### Screening films with (0001) faces for a chosen density of states near the Fermi level

This search covers 11 films with (0001) faces. The target is a density of states near the Fermi level of 2.264 states/eV per atom, within 0.050 states/eV per atom, and each candidate gets its own LDA run in Quantum ESPRESSO 7.5. The table lists the mean nearest-neighbour distance of each candidate from earlier calculations.

| candidate | crystal structure | film | mean nearest-neighbour distance (Å) |
|---|---|---|---|
| AlCoW(0001) | P3_112 | 10.7 Å | 2.48 |
| La(0001) | – | 9 Å, La at the surface | 3.51 |
| Ti2O3(0001) | R-3c | 6.9 Å | 1.89 |
| Mo2P2O(0001) | R-3m | 18.6 Å | 2.05 |
| Ru(0001) | hcp | 4.3 Å | 2.50 |
| LiHg3(0001) | P6_3/mmc | 9.4 Å | 2.93 |
| Ru3Mo(0001) | P6_3/mmc | 12.9 Å | 2.56 |
| Ti(0001) | hcp | 15.8 Å | 2.73 |
| MnW3(0001) | R-3m | 3.6 Å | 2.34 |
| LaY(0001) | – | 12 Å, Y at the surface | 3.38 |
| LaY2(0001) | – | 9 Å, Y at the surface | 3.44 |

Earlier results show a trend for films with (0001) faces. A larger mean nearest-neighbour distance usually comes with a higher density of states near the Fermi level. We choose candidates with this in mind. The first candidate is Mo2P2O(0001). Its density of states near the Fermi level comes out as 0.764 states/eV per atom. This is too low, so we pick a crystal with a larger mean nearest-neighbour distance: LaY2(0001), at 3.44 Å. It gives 2.287 states/eV per atom. This crystal is the one we were looking for.